We ask at which thickness of a film with (100) faces the density of states near the Fermi level of AlCoAg (I4mm) reaches 1.5 states/eV per atom, within 0.1 states/eV per atom, and answer this with calculations using PBE in CP2K 2026.2. A prior relaxation with PBEsol supplies the crystal structures for these calculations. We restrict the runs to 4.3, 5.8, 7.2 and 8.7 Å, and no intermediate settings are computed.

The search starts at 8.7 Å, where the result is 0.9 states/eV per atom. The initial run, at the extreme setting, undershoots. Since nothing lies further out, the search continues inward with 7.2 Å, which returns 1.0 states/eV per atom.

The direction is right, but the step falls short. At 5.8 Å, further along, we obtain 1.1 states/eV per atom. We continue in the same direction to 4.3 Å, since the last step did not go far enough. It gives 1.5 states/eV per atom. With this result inside the tolerance, the search concludes.